Screening crystals of space group Imm2 for a specified volume per atom

This record addresses the following question: which of 12 crystals of space group Imm2 has a volume per atom of 26.18 Å³, within 0.70 Å³? The volume per atom is calculated for one candidate at a time with MACE-MPA-0 in MACE. The mean atomic mass, known for all candidates, is given in the table below.

| candidate | mean atomic mass (u) |
|---|---|
| Zr2VCN2 | 46 |
| Zn5Se2S3 | 58 |
| BaSrZr2O6 | 50 |
| Ga3In2As5 | 81 |
| MgZn6CdO8 | 41 |
| In3Sb2As | 110 |
| Al2CoNi | 43 |
| HfTiPb2O6 | 74 |
| Cd5TeSeS3 | 86 |
| Nb2AsP | 73 |
| Mg2Zn2CdS5 | 45 |
| Co3Tc | 68 |

For crystals of space group Imm2, earlier results indicate that mean atomic mass and volume per atom mostly rise together. Candidates with a higher mean atomic mass are therefore expected to have a larger volume per atom.

The first calculation, for BaSrZr2O6, yields 14.92 Å³.

Too low, so the search moves to a higher mean atomic mass. Ga3In2As5, with 81 u, gives 26.11 Å³.

The search therefore ends with this crystal, having required two runs in total.